Which thickness of a film with (010) faces brings the minimum direct gap of TiO2 (Pnma) to 4.26 eV, within 0.02 eV? Calculations with RPBE+U in VASP can answer this. The crystal structures had been relaxed with LDA before these calculations. It should be said that the calculations are restricted to 3.7, 5.5, 7.4 and 9.2 Å.

At 7.4 Å, the calculation gives 3.97 eV. The value is below the target. Since one point does not indicate the direction, I tried 5.5 Å next, which gave 4.13 eV. That moved toward the target without reaching it. Continuing in the same direction to 3.7 Å gave 4.26 eV. This meets the target within the tolerance. The search is complete after three runs.